Which of 11 crystals that contain zirconium had a volume per atom of 11.468 Å³, within 0.300 Å³? To find out, we calculated the volume per atom of one candidate at a time, using PET-OMat-S in UPET.

For every candidate, the mean atomic mass was known in advance. It is given in the table below.

| candidate | structure | mean atomic mass (u) |
|---|---|---|
| ZrVW | Imma | 109 |
| ZrZnCu2Se4 | I-4 | 75 |
| Ba4CaZr5O15 | Cmmm | 51 |
| Zr5TiN6 | Pmmm | 49 |
| LiZrCuS3 | Cmcm | 43 |
| ZrCuSi2 | P4/nmm | 53 |
| ZrAu2 | I4/mmm | 162 |
| ZrHfRu2 | Heusler | 118 |
| ZrZn4Si2GeN8 | P1 | 37 |
| Zr5C2N3 | P-6m2 | 52 |
| Zr2CuPt | P4/mmm | 110 |

Among crystals that contain zirconium, a higher mean atomic mass had mostly gone together with a larger volume per atom in earlier results. This pattern helped us decide which candidate to try.

Our first calculation was for Ba4CaZr5O15, which gave 14.978 Å³. This was too high, so next we chose a crystal with a lower mean atomic mass: ZrZn4Si2GeN8, whose mean atomic mass is 37 u. It gave 11.676 Å³. Since this matched the target of 11.468 Å³ closely enough, we had found the crystal we wanted.